### Finding the strain along [11-20] under uniaxial stress that gives ZnGeO3 (R3c) the right minimum direct gap

This search looks for the strain along [11-20] under uniaxial stress that brings the minimum direct gap of ZnGeO3 (R3c) to 1.824 eV, to within 0.006 eV, using LDA in CP2K. Because runs can only be performed at -2, -1, 0, +1 and +2 %, the question comes down to choosing among these settings.

Starting at 0 %, the calculation returns 1.871 eV. That is too high, but a single run does not reveal which way to go, so a second run follows at +1 %. It gives 1.820 eV. With that, the target of 1.824 eV is met within the tolerance, and two runs turned out to be enough. Between the runs, the value would hit exactly 1.824 eV at about +0.92 %.